Substitution energy among point defects in crystals that contain silicon

Which of 12 point defects in crystals that contain silicon has a substitution energy of −0.5 eV, within a tolerance of 0.1 eV? To answer this, the substitution energy is computed for each candidate in turn with PBEsol in VASP. The changes in volume per atom of the candidates are known from previous calculations and are given below.

| candidate | crystal structure | defect | change in volume (%) |
|---|---|---|---|
| WSi2 | I4/mmm | Mo-doped, −0.5% biaxial strain in the (001) plane, cell of 27 atoms | 0.0 |
| CoNiSi | half-Heusler | Ge-doped, cell of 24 atoms | 0.8 |
| Si3Ge2SnN8 | Pm | Al-doped, cell of 28 atoms | 0.4 |
| Si3N4 | I-43d | Ga-doped, cell of 28 atoms | 2.1 |
| Ge2SiN4 | Cc | In-doped, cell of 28 atoms | 3.4 |
| WSiC2 | R3m | B-doped, cell of 28 atoms | −0.9 |
| CaSi | Cmcm | Sc-doped, cell of 32 atoms | −1.8 |
| Hf2V2SiGe | P4mm | Mo-doped, cell of 24 atoms | 0.6 |
| TaSi3C4 | P3m1 | Mo-doped, cell of 32 atoms | 1.2 |
| HfNi2Si2 | I4/mmm | Au-doped, cell of 25 atoms | 2.5 |
| YNbSi2O8 | I-4 | N-doped, cell of 24 atoms | 0.8 |
| Si14GeSn | P-42m | Sb-doped, cell of 32 atoms | 1.4 |

Prior results for point defects in crystals that contain silicon suggest that the substitution energy is mostly higher where the change in volume per atom is larger, and the search makes use of this relation. Starting with Mo-doped Hf2V2SiGe, the calculated substitution energy amounts to 0.2 eV. As the result is too high, Mo-doped WSi2 is chosen next, its change in volume per atom of 0.0 % being smaller. It produces −0.5 eV. With −0.5 eV, Mo-doped WSi2 satisfies the target of −0.5 eV, after two runs.